The question is this. At what strain along [001] under uniaxial stress does the volume per atom of MgAg2 (Immm) reach 16.579 Å³, within 0.005 Å³? We answer it with LDA calculations in VASP. The available settings are -2.25, -1.5, -0.75 and 0 %. No others can be run.

A first calculation at 0 % gives 16.593 Å³. The result so far is too high. Physics gives a guide here: stretching a crystal usually gives it more volume. Following it, we choose -0.75 % and obtain 16.569 Å³. We stop here with no setting found. Between the neighbours -0.75 % and 0 %, the results straddle 16.579 Å³. Neither is within the tolerance. -0.75 % is nearest, giving 16.569 Å³. A straight line through both results hits the target at around -0.44 %.